## Selecting a crystal from the films that contain barium by its band gap

Among 13 films that contain barium, we searched for one with a band gap of 0.860 eV, within 0.100 eV, calculating one candidate at a time with VASP at the PBEsol level.

Table entries below give the mean nearest-neighbour distance of each candidate as known from earlier calculations.

<table>
<tr><th>candidate</th><th>crystal structure</th><th>film</th><th>mean nearest-neighbour distance (Å)</th></tr>
<tr><td>BaSn2PbS4(010)</td><td>C2/m</td><td>4.2 Å</td><td>2.64</td></tr>
<tr><td>BaIr2P2(101)</td><td>I4/mmm</td><td>7.5 Å</td><td>2.47</td></tr>
<tr><td>BaSrTiSnO6(100)</td><td>I-4</td><td>11.3 Å</td><td>2.06</td></tr>
<tr><td>BaS(11-20)</td><td>NiAs type</td><td>6.6 Å</td><td>3.02</td></tr>
<tr><td>BaO2(001)</td><td>I4/mmm</td><td>6.9 Å</td><td>1.87</td></tr>
<tr><td>Ba2CuO3(100)</td><td>Immm</td><td>7.6 Å</td><td>2.12</td></tr>
<tr><td>Ba2ZrS4(100)</td><td>I4/mmm</td><td>7.4 Å</td><td>2.66</td></tr>
<tr><td>BaTe(110)</td><td>–</td><td>10 Å, Ba at the surface</td><td>3.36</td></tr>
<tr><td>BaZnO2(10-10)</td><td>P3_121</td><td>17.0 Å</td><td>2.08</td></tr>
<tr><td>Ba3Al8In4(100)</td><td>–</td><td>7 Å, Al at the surface</td><td>2.98</td></tr>
<tr><td>BaMgC2O6(11-20)</td><td>R-3m</td><td>7.5 Å</td><td>1.50</td></tr>
<tr><td>BaMg2(10-10)</td><td>P6_3/mmc</td><td>5.7 Å</td><td>3.26</td></tr>
<tr><td>BaCdAsF(100)</td><td>P4/nmm</td><td>4.4 Å</td><td>2.57</td></tr>
</table>

The choice among the candidates is guided by earlier results for films that contain barium, in which a larger mean nearest-neighbour distance mostly came with a smaller band gap. For the first candidate, BaMgC2O6(11-20), the calculation gives 3.831 eV. Being too high, this led us to a candidate with a larger mean nearest-neighbour distance, namely Ba3Al8In4(100) (2.98 Å), for which the calculation gives 0.000 eV. A linear estimate from the last two results places the target near a mean nearest-neighbour distance of 2.65 Å. The closest remaining candidate is BaSn2PbS4(010), with 2.64 Å. It gives 1.937 eV. On a linear estimate from the two most recent results, the target corresponds to a mean nearest-neighbour distance near 2.83 Å. The closest remaining candidate is Ba2ZrS4(100), at 2.66 Å. Its result is 0.916 eV. As this value agrees with 0.860 eV within the tolerance, this is the crystal sought, and the search ends here.